Goal of this search: a mean nearest-neighbour distance of 2.570 Å for SiGe3Pb2 (Cm), with a tolerance of 0.001 Å. The setting varied is strain along [001] under uniaxial stress. Calculations use PET-OMat-S in UPET 0.3.1. For this search, the available settings are 0, +1.2, +2.4 and +3.6 %. Values in between cannot be calculated.

The search begins at +2.4 %, with a result of 2.567 Å. Here the result is too low. It is known that stretching a crystal usually moves its atoms apart. Following this, we try +3.6 %. It yields 2.570 Å. Close enough. The target of 2.570 Å is reached, and the search ends after two runs.